Among 8 crystals of two elements, we are looking for a longitudinal speed of sound of 5.8 km/s, within 0.2 km/s, calculating one candidate after another with rev-vdW-DF2 in CP2K.

From previous calculations we know the mean nearest-neighbour distance for every candidate. Here they are:

```
candidate	mean nearest-neighbour distance (Å)
CaAl2 (cubic Laves)	2.99
Ag3Pt (Cu3Au type)	2.88
Ta3Nb (Fm-3m)	2.86
Ge3C (R3m)	2.16
OsSi (CsCl type)	2.56
ScB2 (P6/mmm)	2.05
ScN (rock salt)	2.25
GaN (zinc blende)	1.97
```

For crystals of two elements, past results suggest that a lower longitudinal speed of sound usually comes with a larger mean nearest-neighbour distance. We pick candidates with that in mind.

The first candidate is GaN, and it gives 7.2 km/s.

That is too high, so we moved to a crystal with a larger mean nearest-neighbour distance: ScN, at 2.25 Å. It gives 9.9 km/s.

The result for ScN moved away from the target, against the rule of thumb, so the mean nearest-neighbour distance is not all that matters. We carry on with the search. To bring the value down to the target, we chose a crystal with a larger mean nearest-neighbour distance, namely Ag3Pt at 2.88 Å. The result is 3.8 km/s.

A straight line through the last two results puts the target at a mean nearest-neighbour distance of about 2.67 Å. Of the candidates left, OsSi comes closest, with 2.56 Å, and it gives 5.7 km/s.

So this is the crystal we were looking for, and the search ends after four runs.